Using EAM in LAMMPS, we look for the biaxial strain in the (001) plane at which the density of Au2Pb (cubic Laves) equals 15.838 g/cm³ to within 0.009 g/cm³. Keep in mind that calculations are available only at -1.5, -1, -0.5 and 0 %, so the answer has to be one of these settings.

Starting at 0 %, we find 15.773 g/cm³. So far the result is too low. Recall that stretching a crystal usually lowers its density. Following that, we try -1 % next and obtain 15.862 g/cm³. A straight line through the last two runs reaches the target at about -0.73 %. The nearest available setting is -0.5 %, which gives 15.818 g/cm³. Neither -1 % nor -0.5 % gives a result within the tolerance, although the target of 15.838 g/cm³ lies between them and they are adjacent settings. The closest result is the one for -0.5 %, namely 15.818 g/cm³. A straight-line estimate between the two places the target at about -0.73 %.